Which of 12 crystals that contain aluminium has a density of 4.44 g/cm³, within 0.20 g/cm³? The density is calculated with MACE-MPA-0 in MACE 0.3.16, one candidate at a time.

Known values of mean atomic mass for the candidates are as follows.

\begin{tabular}{lr}
\hline
candidate & mean atomic mass (u) \\
\hline
ScAlCu2O4 (P-3m1) & 33 \\
ScAl2B3N6 (P31m) & 18 \\
Li2Al2SiGe3O12 (P1) & 25 \\
AlCo (P6/mmm) & 43 \\
Al2CO (R3m) & 20 \\
Mn2ZnAl (P4/mmm) & 51 \\
CaAlCdSi2 (P3m1) & 47 \\
Al4Ni5Cu3 (P3m1) & 49 \\
Al2SbP (R3m) & 52 \\
TiMn4Al8 (I4/mmm) & 37 \\
Al3GaPt2 (Pn-3m) & 90 \\
Al3Ru4Mo (I4/mmm) & 73 \\
\hline
\end{tabular}

Among crystals that contain aluminium, earlier results show that a higher mean atomic mass mostly goes with a higher density, and the choice follows this. The first candidate is Al2CO, and its density comes out as 2.92 g/cm³. Since the result falls short of the target, TiMn4Al8 follows, with a higher mean atomic mass of 37 u, and yields 4.36 g/cm³. With a result matching 4.44 g/cm³, this crystal is the one looked for. It took two runs.